**Search over pressure for a target lattice parameter a of MgCdS2 (R-3m)**

Calculations with PBE+D3(BJ) in GPAW were used to find the pressure giving MgCdS2 (R-3m) a lattice parameter a of 3.6445 Å, within 0.0070 Å. No runs were possible between or beyond the listed settings, which were 0, 4, 8 and 12 GPa.

A first run at 0 GPa gave 3.7435 Å.

Because pressure usually shortens the lattice parameters and the value so far was too high, the setting 8 GPa was tried next. It gave 3.6422 Å. With this the target was reached within the tolerance. The search took two runs in total.